### Protocol: setting the lattice parameter a of InBSbAs (Pmm2) through the pressure

The question here is which pressure gives InBSbAs (Pmm2) a lattice parameter a of 3.458 Å, to within 0.004 Å. Calculations with PBEsol, run in VASP 6.6.1, are used to answer it. Within this protocol, a run can be made at each of 0, 1.5, 3 and 4.5 GPa, and at no setting outside this list.

The first run, at 1.5 GPa, gives 3.435 Å.

Because pressure usually shortens the lattice parameters, a result that is too low tells us which side to search next. The protocol takes 0 GPa and obtains 3.459 Å.

With this the target of 3.458 Å is met within the tolerance, and the search is complete.

Interpolation between the calculated points suggests that 3.458 Å is met exactly at about 0.06 GPa.